For SiGe6Sn5 (P31m), we are looking for the biaxial strain in the (0001) plane that gives a mean nearest-neighbour distance of 2.5372 Å within 0.0020 Å. Each run is a GFN1-xTB calculation in tblite 0.8.0. For now, the set of settings we can run is limited to -1, 0, +1 and +2 %.

The first run, at 0 %, gives 2.5421 Å. Our current value is too high, and stretching a crystal usually moves its atoms apart. That tells us which side to search, so the next setting was −1 %, giving 2.5332 Å. We have run out of settings to try. −1 % and 0 % sit next to each other and their results straddle 2.5372 Å, but neither is close enough. The better of the two is −1 %, giving 2.5332 Å. A linear estimate places the target near −0.6 %.